### Dependence of the lattice parameter a of ScAl2Ga3N6 (P3m1) on the pressure and choice of a working point

For ScAl2Ga3N6 (P3m1), the pressure is to be found at which the lattice parameter a comes to 3.1577 Å ± 0.0020 Å. Each setting is calculated with PBEsol in VASP 6.6.1. Within this protocol, a run can be made at each of 0, 2, 4 and 8 GPa, and at no setting outside this list.

We begin at 0 GPa, which yields 3.2012 Å. So far the result is too high. It is known that pressure usually shortens the lattice parameters. The search therefore continues with 4 GPa, and the calculation returns 3.1790 Å.

The last two runs, joined by a straight line, point to roughly 7.8 GPa. The closest setting that can be used is 8 GPa, and it yields 3.1586 Å. This value satisfies the tolerance, so the protocol stops at this point.